To find the biaxial strain in the (001) plane giving Mg10GaTl (C2) a volume per atom of 21.92 Å³ (tolerance 0.03 Å³), a series of SevenNet-l3i5 calculations was carried out in SevenNet. Runs can be carried out at -4.5, -3, -1.5 and 0 %, and nowhere in between.

At -1.5 %, the first calculation gives 22.25 Å³. At this stage the result is too high. It is known that stretching a crystal usually gives it more volume, so the search moved to -4.5 %, which gave 21.91 Å³. That is close enough to the target of 21.92 Å³, and the search stops after two runs. By interpolation, a value of exactly 21.92 Å³ corresponds to about -4.41 %.